Locating the strain along [010] under uniaxial stress that yields a desired uniaxial stress for Na2IrO3 (C2/m)

We determine the strain along [010] under uniaxial stress at which Na2IrO3 (C2/m) attains a uniaxial stress of -2.39 GPa to within 0.30 GPa, using SevenNet-0 in SevenNet. Runs can be carried out only at -2.4, -1.2, +1.2 and +2.4 %, with no intermediate settings.

The first run, at +1.2 %, gives 1.29 GPa. -1.2 % is chosen next because the value is too high and more stretching needs more tensile stress. This run gives -1.27 GPa.

From a straight line through the last two runs, the target lies near -2.2 %. Running at the nearest setting, -2.4 %, yields -2.52 GPa. This value falls inside the tolerance, which concludes the search.